**Finding the thickness of a film with (10-10) faces that gives LiAuSn (P6_3/mmc) the wanted mean nearest-neighbour distance**

The task is to find the thickness of a film with (10-10) faces that brings the mean nearest-neighbour distance of LiAuSn (P6_3/mmc) to 2.7712 Å, within 0.0004 Å, using PET-OMAD-S in UPET 0.3.1. Before guessing, remember that the setting can only be 4.1, 8.2, 12.3 and 16.4 Å, because those are the runs we are able to do.

Starting with 4.1 Å, the result is 2.7418 Å. Because the first run used an extreme setting and undershot, every remaining candidate lies on the same side. Next up is 12.3 Å, and it comes out at 2.7721 Å. Now we've bracketed it somewhere between 4.1 Å and 12.3 Å. The next run is at 8.2 Å, between the two, and gives 2.7710 Å. So we are within the tolerance of the target and can stop here.